In this example we ask at which strain along [010] under uniaxial stress the band gap of Sc2GeTe3Se (Imm2) reaches 0.455 eV, within 0.006 eV. We answer the question with calculations using LAK in VASP 6.6.1. These calculations start from crystal structures that had been relaxed with r2SCAN. The available settings are limited to -1.6, -0.8, 0, +0.8 and +1.6 %, and the answer must be sought among these.

At -1.6 %, the calculated value is 0.423 eV. With the first run at an end of the range and its result too low, the remaining candidates lie on one side. 0 % is run next and gives 0.478 eV. A straight line through the last two results reaches the target at about -0.67 %. The nearest available setting is -0.8 %, which gives 0.453 eV. This is within the tolerance of the target, so the search ends here after three runs.

For reference, every run from the preceding steps is collected in the following table, in the order of execution.

```json
[
  {"strain (%)": -1.6, "band gap (eV)": 0.423},
  {"strain (%)": 0, "band gap (eV)": 0.478},
  {"strain (%)": -0.8, "band gap (eV)": 0.453}
]
```